At which pressure does the minimum direct gap of CSO (R3m) equal 8.127 eV, within 0.080 eV? Calculations with DD-r2SCANH in VASP 6.6.1 settle it. The crystal structures were relaxed beforehand with HSE06+D3. Settings are fixed in advance. They are 0, 1.5, 3 and 4.5 GPa, and runs are possible at these only.

The search starts at 0 GPa. The result is 8.830 eV.

The first run used the setting at one end of the range. Its value was too high. Only settings on one side remain. The next run uses 1.5 GPa. It gives 8.089 eV.

The result meets the target of 8.127 eV within the tolerance. The search stops after two runs.

Exactly 8.127 eV would lie at about 1.42 GPa. This follows from interpolation between the runs.